Share of Se replaced by Te and the volume per atom of PbSe (rock salt)

The aim is to find the share of Se replaced by Te at which PbSe (rock salt) has a volume per atom of 28.32 Å³ within 0.20 Å³, using LDA calculations in SIESTA. Runs are available only at 0, 25, 50, 75 and 100 %.

We begin at 50 % and obtain 30.59 Å³.

The value exceeds the target. With a single point the direction is unknown, so the next run is at 0 %, giving 28.21 Å³.

The search is complete after two runs, since this value is within the tolerance.

Linear interpolation between the runs places the exact value of 28.32 Å³ at about 2.3 %.